### Screening crystals of space group P-4m2 by maximum zone-centre phonon frequency without LO shift

Which of 9 crystals of space group P-4m2 has a maximum zone-centre phonon frequency without LO shift of 417.4 cm⁻¹, within 20.0 cm⁻¹? We answer this by calculating the maximum zone-centre phonon frequency without LO shift with PBEsol in Quantum ESPRESSO, one candidate after the other.

Earlier calculations give the bulk modulus of each candidate, listed in the table below.

```
candidate  bulk modulus (GPa)
B2SbAs                  119.6
ZnCd3S4                  65.1
Al3BP2N2                151.8
Al4As3P                  75.5
AlInP2                   76.6
Hg2TeS                   49.3
Ga2AsN                  106.5
ScAlGa2N4               177.6
ScIn5N6                 137.9
```

To choose the next candidate, the workflow relies on earlier results for crystals of space group P-4m2: in these, a higher bulk modulus mostly comes with a higher maximum zone-centre phonon frequency without LO shift.

First up is ScAlGa2N4, with a result of 745.1 cm⁻¹. Since the value is too high, we pick Ga2AsN, whose bulk modulus is lower at 106.5 GPa. The calculation gives 454.6 cm⁻¹. Too high, so we choose a lower bulk modulus. The next candidate is AlInP2 (76.6 GPa), which gives 415.1 cm⁻¹. Its result is within the tolerance, so the search stops here with this crystal as the answer.